I searched for the biaxial strain in the (0001) plane at which the effective hole mass of Mg2Zn3SeS4 (R3m) is 0.419 mₑ, give or take 0.005 mₑ, using PBEsol in VASP. For the setting itself, the options are limited to 0, +1.5, +3 and +4.5 %.

The run at 0 % came first, with 0.399 mₑ.

After the first result came back too low at an end of the range, the search could only go one way. +1.5 % was next in line and returned 0.407 mₑ.

Moving further in the same direction, to +4.5 %, gave 0.500 mₑ.

The target lies between the results at +1.5 % and +4.5 %, so I tried +3 %, which lies between them. It gave 0.422 mₑ.

With 0.422 mₑ at +3 %, the target of 0.419 mₑ is reached, in four runs altogether.